## Determination of the pressure at which Mo2C (Pbcn) attains a target volume per atom

We searched for the pressure that brought the volume per atom of Mo2C (Pbcn) to 12.35 Å³, within 0.02 Å³, using PBE calculations performed with SIESTA. The grid of settings comprised 0, 2.5, 5 and 7.5 GPa only.

The initial setting was 0 GPa, giving 12.56 Å³.
Because pressure lowers the volume per atom, and the result up to that point was too high, 5 GPa was chosen next. It gave 12.36 Å³.
The result met the target of 12.35 Å³ within the tolerance, so no further runs were made.